Which of 10 crystals that contain sulfur has a net spin moment per atom of 0.09 μB, within 0.02 μB? Net spin moment per atom is calculated for one candidate at a time with LDA in SIESTA 5.4.2. Crystal structures were relaxed with PBE before these calculations. Earlier calculations give the following density of states near the Fermi level for each candidate.

| candidate | DOS within 0.2 eV of the Fermi level (states/eV per atom) |
|---|---|
| CrMoS6 (Fm-3m) | 0.886 |
| NbCrS2O2 (Cmmm) | 0.424 |
| VPbS3 (P6_3/mmc) | 0.697 |
| VCuS2 (P-3m1) | 1.023 |
| Sr2CoWS6 (Fm-3m) | 0.668 |
| VCrS2O2 (Cmmm) | 0.477 |
| SrVS3 (P6_3/mmc) | 0.726 |
| BaVS3 (P6_3/mmc) | 0.697 |
| TaCrS2O2 (Cmmm) | 0.403 |
| CrPS2O2 (Cmmm) | 0.382 |

Among crystals that contain sulfur, a higher density of states near the Fermi level has mostly gone with a smaller net spin moment per atom in earlier results, and the search uses this.

Candidate 1: SrVS3, result 0.14 μB.

Above target. A candidate with a higher density of states near the Fermi level is taken: CrMoS6, density of states near the Fermi level = 0.886 states/eV per atom, giving 0.11 μB.

The crystal sought has been found, after two runs.